One at a time, candidates from 9 crystals with the antifluorite structure are calculated with AM05 in SIESTA until one shows a Fermi velocity of 12.896 ×10⁵ m/s, within 0.400 ×10⁵ m/s. Earlier calculations give the mean nearest-neighbour distance of each candidate, as listed below.

```
candidate,mean nearest-neighbour distance (Å)
In2Au,2.834
Al2Cu,2.484
In2Ag,2.853
In2Ni,2.656
Al2Pt,2.558
Al2W,2.621
In2Cu,2.719
Al2Au,2.604
V2Ni,2.385
```

The choice of candidates rests on earlier results for crystals with the antifluorite structure: in these, a larger mean nearest-neighbour distance usually comes with a higher Fermi velocity.

First, Al2Au is calculated. Its Fermi velocity comes out as 11.083 ×10⁵ m/s. Since the value is too low, In2Ni is chosen next for its larger mean nearest-neighbour distance of 2.656 Å. It yields 9.475 ×10⁵ m/s. The rule of thumb fails for In2Ni, whose result lies further from the target. Other things besides the mean nearest-neighbour distance matter, and the search continues. Since the value is too low, In2Au is chosen next for its larger mean nearest-neighbour distance of 2.834 Å. It yields 11.788 ×10⁵ m/s. This is too low, so a crystal with a larger mean nearest-neighbour distance comes next: In2Ag, with a mean nearest-neighbour distance of 2.853 Å. It gives 12.676 ×10⁵ m/s. With this result the search is complete after four runs, and this crystal is the one sought.